We look for a density of 6.9 g/cm³, within 0.2 g/cm³, among 13 crystals that contain indium. One crystal is calculated at a time. The method is PBE, and the program is VASP 6.6.1. Below is the mean atomic mass of each candidate, known before the search.

\begin{tabular}{lr}
\hline
candidate & mean atomic mass (u) \\
\hline
Y2In3BP6 (Cm) & 59.91 \\
InB3Sb2P2 (Pm) & 56.59 \\
RbInSiO4 (P6\_3) & 41.77 \\
In3Au (P4/mmm) & 135.36 \\
InCo2Sb (P-6m2) & 88.61 \\
In3SbAsP (Imm2) & 95.35 \\
CuInS2 (C2/m) & 60.62 \\
InAgSn2 (C2/m) & 115.03 \\
Mg2In2O5 (P6\_3/mmc) & 39.80 \\
InCo3AgBi (P-6m2) & 101.41 \\
LiInTl2F6 (Fm-3m) & 64.45 \\
LiZn2InSe4 (I-42m) & 71.05 \\
AlInBiP (Pmm2) & 95.44 \\
\hline
\end{tabular}

Candidates are chosen with one trend in mind. In earlier results for crystals that contain indium, those with a higher mean atomic mass mostly show a higher density.

First, InCo2Sb is calculated. It gives 8.4 g/cm³. The value exceeds the target. The search moves to a lower mean atomic mass. LiInTl2F6 has 64.45 u and gives 6.8 g/cm³. This crystal meets the target. No further candidates were checked.